Among 10 films with (001) faces, which one has an ionisation energy of 4.48 eV, within 0.10 eV? We calculate the ionisation energy one candidate at a time with PBEsol in GPAW. From earlier calculations we already know the band gap of each candidate, which is listed here:

| candidate | crystal structure | film | band gap (eV) |
|---|---|---|---|
| TiWO4(001) | P2_1/c | 4.9 Å | 0.34 |
| KSbO2(001) | C2/c | 6.9 Å | 1.88 |
| BiSeCl(001) | Pnma | 15.0 Å | 1.61 |
| Ta3In3Se4O8(001) | – | 8 Å, Se at the surface | 0.35 |
| Ca3Mg2Cl10(001) | – | 10 Å, Mg at the surface | 4.95 |
| Na3AsS4(001) | I-43m | 17.5 Å | 1.54 |
| Ta3N5(001) | – | 10 Å, Ta at the surface | 1.15 |
| Na3Li2Cl5(001) | – | 14 Å, Li at the surface | 4.89 |
| CaZnF4(001) | I4_1/a | 5.5 Å | 5.11 |
| Ge(001) | diamond | 15.6 Å, H-capped | 0.70 |

We lean on earlier results for films with (001) faces here, which show that those with a larger band gap mostly also have a higher ionisation energy. We start with Na3Li2Cl5(001), and its ionisation energy comes out as 7.16 eV. The value lies above the target. A crystal with a smaller band gap should help, so Ta3N5(001) (1.15 eV) is next, giving 4.77 eV. Following a straight line through the last two results lands at a band gap near 0.70 eV. Ge(001), at 0.70 eV, is the nearest remaining match, and it gives 4.49 eV. With that result, close to 4.48 eV, this crystal is the one the search was looking for.